The density of Co2NiSi6 (I4/mmm) is calculated at several values of biaxial strain in the (110) plane with PBE in GPAW, until it reaches 4.864 g/cm³ to within 0.005 g/cm³. Calculations are available only at -0.8, 0, +0.8 and +1.6 %.

A first run at +1.6 % yields 4.828 g/cm³.

At this stage the result is too low. It is known that stretching a crystal usually lowers its density, so the search moved to +0.8 %, which gave 4.862 g/cm³. The result is within the tolerance, and no further runs are needed.